The task is to find the biaxial strain in the (11-20) plane at which ZrMoN2 (P-3m1) has a mean nearest-neighbour distance of 2.205 Å, within 0.001 Å. Calculations with LDA, run in CP2K, provide the answer. The available runs cover 0, +1, +2 and +3 % and nothing in between.

The first run, at 0 %, gives 2.196 Å.

It is known that stretching a crystal usually moves its atoms apart. With the current value too low, the search moves to +1 % and obtains 2.205 Å. The value meets the target of 2.205 Å within the tolerance. The search is complete after two runs.